### Search over biaxial strain in the (001) plane for a target density in Si2GeN4 (P2_1/m)

The target is a density of 3.656 g/cm³ for Si2GeN4 (P2_1/m), with a tolerance of 0.009 g/cm³. We vary the biaxial strain in the (001) plane and compute each setting with GFN1-xTB in tblite. The setup permits runs at -2, -1, 0, +1 and +2 %. No intermediate or further settings enter the calculation.

We begin with a run at 0 %. It gives 3.705 g/cm³. So far the value is too high. We know that stretching a crystal usually lowers its density. The next run therefore uses +1 % and returns 3.662 g/cm³. With this result inside the tolerance around the target of 3.656 g/cm³, the search concludes after two runs.